**Picking out one of the crystals that contain cadmium by its band gap**

Using LDA in SIESTA, we calculate the band gap of 13 crystals that contain cadmium one at a time until one reaches 2.4 eV, within 0.1 eV. The table lists the formation energy of every candidate, taken from earlier calculations.

| candidate | formation energy (eV/atom) |
|---|---|
| ZnCdC2N4 (R-3m) | -0.137 |
| ZnCdWMoO8 (P2) | -2.298 |
| CdCu3S4 (P3m1) | -0.350 |
| Zn3CdS4 (P-43m) | -0.774 |
| CdCuAgGeTe4 (I-4) | -0.010 |
| AlCdAgHgTe4 (I-4) | -0.228 |
| Mg4CdSe2S3 (R3m) | -1.261 |
| Mg2Cd2TeSe3 (P3m1) | -0.795 |
| Cd4GeTe2S3 (I4mm) | -0.438 |
| Cd4Pb2Te3Se3 (P3m1) | -0.247 |
| Mg2ZnCdS2O2 (Pm) | -1.617 |
| ZnCdMo2O8 (P2) | -2.226 |
| MgZn2CdO4 (R3m) | -1.897 |

The choice follows a trend seen in earlier results for crystals that contain cadmium. Those with a higher formation energy mostly have a smaller band gap.

We begin the search with CdCuAgGeTe4 and obtain 0.0 eV. That is too low, so we turn to a crystal with a lower formation energy: ZnCdMo2O8, with -2.226 eV/atom. It gives 2.1 eV. Too low. A lower formation energy should help, so we try ZnCdWMoO8 (-2.298 eV/atom) and get 2.4 eV. With this crystal the search is complete after three runs, since it is the one we are looking for.